The aim is to find the biaxial strain in the (11-20) plane at which Zn3SeS2 (P3m1) has a density of 4.43 g/cm³, to within 0.01 g/cm³. The runs use PBE in Quantum ESPRESSO. The settings available for the runs are -2.4, -1.2, 0, +1.2 and +2.4 %, and no others.

We start at −1.2 % and get 4.49 g/cm³. Because stretching a crystal usually lowers its density and the current value is too high, the next setting to try is +1.2 %. This yields 4.36 g/cm³. From the last two runs, a linear estimate points to −0.1 %. Rounding to the nearest available setting, we run at 0 % and obtain 4.43 g/cm³. That is within the tolerance, and the search ends after three runs.